The task is to find which of 13 films with (001) faces has an ionisation energy of 8.31 eV, to within 0.20 eV. The ionisation energy is calculated for one candidate at a time with PBE in VASP 6.6.1. For each candidate, the band gap from previous calculations is tabulated below.

| candidate | crystal structure | film | band gap (eV) |
|---|---|---|---|
| MgTiN2(001) | Pnma | 3.6 Å | 1.955 |
| WPbO4(001) | I4_1/a | 9.2 Å | 3.252 |
| HfSiO4(001) | I4_1/a | 5.3 Å | 4.330 |
| BaWO4(001) | I4_1/a | 6.5 Å | 4.573 |
| Mg3Zn2O5(001) | Immm | 15.1 Å | 1.213 |
| YN(001) | rock salt | 22.1 Å | 0.174 |
| CaZnF4(001) | I4_1/a | 5.6 Å | 5.037 |
| BaAgO2(001) | Cmcm | 4.4 Å | 0.225 |
| Na2InCuP2(001) | P-4m2 | 7.1 Å | 0.150 |
| SiGe(001) | Pnma | 6.8 Å, H-capped | 0.947 |
| ZnP2(001) | P2_1/c | 11.2 Å | 0.347 |
| ScAl2InO6(001) | P2_1/c | 7.7 Å | 1.346 |
| HfTiO4(001) | C2/m | 19.5 Å | 3.022 |

For films with (001) faces, previous results indicate that the ionisation energy is mostly higher where the band gap is larger. The choice of the next candidate follows this trend. The first calculation, for ZnP2(001), yields 5.14 eV. The value falls short of the target. We therefore moved to WPbO4(001), whose band gap is larger at 3.252 eV, and obtained 7.26 eV. The last two results, joined by a straight line, point to a band gap of about 4.691 eV. BaWO4(001), with 4.573 eV, is the closest remaining candidate and gives 6.83 eV. BaWO4(001) departs from the rule of thumb, its result lying further from the target, so the band gap alone is an imperfect guide. Next comes CaZnF4(001), chosen for its larger band gap of 5.037 eV because the last result was too low, and it yields 8.20 eV. That identifies the crystal sought. The search is complete after four runs.